Selecting from crystals that contain sulfur by density of states near the Fermi level

Using PBE+U in GPAW, candidates from 11 crystals that contain sulfur are calculated one after another to find a density of states near the Fermi level of 0.217 states/eV per atom, within 0.020 states/eV per atom. The crystal structures had been relaxed with PBEsol before these calculations. For every candidate, the known mean atomic mass is given in the following table.

| candidate | mean atomic mass (u) |
|---|---|
| SrCuSO (Cmcm) | 49.8 |
| La2VCoS6 (P4/mmm) | 58.0 |
| MnFeSO (R3m) | 39.7 |
| Y2Co2S3O3 (P-4m2) | 44.0 |
| LiNiSO (R3m) | 28.4 |
| VCuSeS (Pmm2) | 56.4 |
| CdFeSO (R3m) | 54.1 |
| CaFeSO (P6_3mc) | 36.0 |
| Y2Ni2S3O3 (P-4m2) | 43.9 |
| TaVS5 (I4mm) | 56.0 |
| CoSbS3 (P4mm) | 55.4 |

For crystals that contain sulfur, earlier results point to a link: a higher mean atomic mass usually comes with a lower density of states near the Fermi level. The search uses this as a guide.

1. For CoSbS3, the first candidate, the density of states near the Fermi level comes out as 0.376 states/eV per atom.
2. The value lies above the target, so the search turns to a higher mean atomic mass and takes La2VCoS6, at 58.0 u. This gives 0.214 states/eV per atom.

With this result, the crystal sought has been found.